Choosing the shear strain between [1-100] and [0001] that gives NbMn (R-3m) a wanted mean nearest-neighbour distance

The task is to find the shear strain between [1-100] and [0001] that gives NbMn (R-3m) a mean nearest-neighbour distance of 2.577 Å. The result may differ from the target by 0.001 Å. Each run uses PBE in CP2K. Calculations are available only at 0, +1.5, +3 and +4.5 %.

The first run is at 0 %. It gives 2.596 Å.
With the starting setting at the edge of what is available and its result above the target, the search can only proceed in one direction. It moves to +1.5 %, where the calculation returns 2.587 Å.
Drawing a straight line through the last two results gives about +3.2 % for the target. The nearest setting available is +3 %. It yields 2.577 Å.
This value is close enough to 2.577 Å. The search ends after three runs.